# A search among crystals of space group Immm that contain sulfur for a given density

Which of 11 crystals of space group Immm that contain sulfur has a density of 3.94 g/cm³, within 0.20 g/cm³? To find out, we calculate the density of one candidate after another with PET-OMAD-S in UPET. Each candidate's mean atomic mass, which is known beforehand, is given below.

```
candidate  mean atomic mass (u)
Cs2PtS2                     105
MgCd2S3                      58
Pb3SeS2                     127
Ca5Se4S                      55
K2PtS2                       67
Sn3Se2S                      91
La3SeS2                      93
MgPb2S3                      89
Au8S                        179
Pb3Se2S                     135
Sc2TeS2                      56
```

Among crystals of space group Immm that contain sulfur, a higher mean atomic mass has mostly gone together with a higher density in earlier results. The search uses this as a guide.

For Sn3Se2S, the first crystal calculated, the result is 5.95 g/cm³.

This is too high, so a crystal with a lower mean atomic mass is next: MgCd2S3, whose mean atomic mass is 58 u. It gives 5.03 g/cm³.

To bring the value down, we go to a lower mean atomic mass. The candidate Ca5Se4S, at 55 u, gives 3.70 g/cm³.

To bring the value up, we go to a higher mean atomic mass. The candidate Sc2TeS2, at 56 u, gives 3.88 g/cm³.

This is the crystal that was looked for, so the search ends here.